The question is which pressure gives Al2InF9 (P4/mmm) a minimum direct gap of 5.429 eV, within 0.030 eV. It is answered by calculations with LDA, carried out in CP2K 2026.2. Calculations are available only at the following settings: 0, 1.5, 3 and 6 GPa.

Starting at 0 GPa, the result is 4.881 eV. The search proceeds to 1.5 GPa and obtains 5.026 eV. This follows from the first run, made at the edge of the range, having returned too low a value, which left only one side to explore. The last two runs, joined by a straight line, point to about 5.7 GPa. The nearest setting that can be used is 6 GPa, giving 5.414 eV. The result agrees with the target of 5.429 eV within the tolerance, so the search stops here.

All of the runs mentioned so far are collected below, in the sequence in which they were made.

| pressure (GPa) | minimum direct gap (eV) |
|---|---|
| 0 | 4.881 |
| 1.5 | 5.026 |
| 6 | 5.414 |